The aim was to find the biaxial strain in the (0001) plane for which the Fermi velocity of YB2 (P6/mmm) equals 5.8 ×10⁵ m/s to within 0.1 ×10⁵ m/s. To this end, WC calculations were run with SIESTA. Only the settings -3.6, -2.4, -1.2 and 0 % can be used for the runs.

The first run, at 0 %, gave 6.2 ×10⁵ m/s. A value above the target was obtained in the first run, which used a setting at one end of the range. The search is therefore continued on the one remaining side, with -1.2 %. The result is 6.1 ×10⁵ m/s. As the last step fell short in the correct direction, the next run was performed at -3.6 %. It gave 5.8 ×10⁵ m/s. The target of 5.8 ×10⁵ m/s is thus met within the tolerance, and the search is ended after three runs.